At what biaxial strain in the (001) plane does the minimum optical phonon frequency of CaF2 (fluorite) reach 280.85 cm⁻¹, to within 1.00 cm⁻¹? This is answered with a series of PBEsol calculations in VASP. The workflow supports runs at the following settings only: -3, -2, -1 and 0 %.

We start at 0 %, which gives 253.90 cm⁻¹. With the first run at the limit of the range giving too low a value, the remaining settings all lie on one side of it. Of these, −2 % is taken next. The result is 272.53 cm⁻¹. A straight line through the last two runs reaches the target at about −2.9 %. The nearest available setting is −3 %, which gives 280.65 cm⁻¹. This meets the target of 280.85 cm⁻¹ within the tolerance, which concludes the search.